# Search among crystals of space group C2/m that contain oxygen for a given maximum atomic spin moment

This entry records a search among 10 crystals of space group C2/m that contain oxygen for one with a maximum atomic spin moment of 3.73 μB, to within 0.20 μB. Candidates are calculated one after another using PBE in SIESTA 5.4.2. Earlier calculations provide the mean nearest-neighbour distance for every candidate, as given in the following table.

| candidate | mean nearest-neighbour distance (Å) |
|---|---|
| NaLiNi2O4 | 2.00 |
| Mn2P2O7 | 1.66 |
| CrPtO2 | 1.99 |
| MnCuO2 | 1.88 |
| Mn3CrO8 | 1.89 |
| Ti3NbO8 | 1.98 |
| Sr2HfRuO6 | 2.13 |
| HfTi2NbO8 | 2.01 |
| V2Mn2O7 | 1.81 |
| Ca2VPtO6 | 2.05 |

In earlier work on crystals of space group C2/m that contain oxygen, crystals with a larger mean nearest-neighbour distance have mostly shown a smaller maximum atomic spin moment. The next candidate is chosen with this in mind. The first calculation, for V2Mn2O7, yielded 4.31 μB. Too high. Following the rule of thumb, Mn3CrO8 was chosen next for its larger mean nearest-neighbour distance of 1.89 Å, and it gave 2.54 μB. Drawing a straight line through the previous two results pointed to a mean nearest-neighbour distance of about 1.84 Å. Among those left, MnCuO2 (1.88 Å) was closest. Its result was 3.72 μB. The result matches the target of 3.73 μB, so this is the crystal that was looked for. The search took three runs.